Which of 12 crystals of three elements has a volume per atom of 21.58 Å³, within 0.80 Å³? We answer this by calculating candidates one by one with PBE in VASP.

The candidates and their known mean atomic mass are these:

| candidate | mean atomic mass (u) |
|---|---|
| Sc4GeSe (I4/mmm) | 55.24 |
| Tl3ICl2 (P4mm) | 135.16 |
| PtSeS4 (P1) | 67.05 |
| TiRu3O8 (Immm) | 39.92 |
| Al3Pd2Si (P4/mmm) | 53.65 |
| SnBrCl3 (P6_3/mmc) | 60.99 |
| Sr2ZrO3 (P-3m1) | 52.41 |
| Ca2RuO3 (P-3m1) | 38.20 |
| CdGeS3 (cubic perovskite) | 56.24 |
| Sn2As2Se (Cmmm) | 93.25 |
| Mg2CdO3 (P6/mmm) | 34.84 |
| ScB2Sb3 (P4mm) | 71.98 |

Since earlier results for crystals of three elements show that a higher mean atomic mass mostly goes with a larger volume per atom, this trend serves as a guide in the search. For Sn2As2Se, the first candidate, the result is 32.15 Å³. Being above the target, this points to a lower mean atomic mass, so we try CdGeS3 at 56.24 u. It yields 21.28 Å³. This crystal is the one we were looking for, found after two runs.